For AlP (zinc blende), I need the biaxial strain in the (111) plane that brings the in-plane stress to 2.9 GPa, within 0.3 GPa. The runs use PBE in ABINIT 10.8.3. The available settings are -1.6, -0.8, +0.8 and +1.6 %, and nothing in between.

I begin with -0.8 % and get -1.5 GPa.

The value so far is too low. Since more stretching needs more tensile stress, I moved to +0.8 %, which gave 1.5 GPa.

From a straight line through the last two runs: about +1.55 %. Next run at +1.6 %, the closest I can use. Result: 2.8 GPa.

This result is within the tolerance, so no further runs are needed.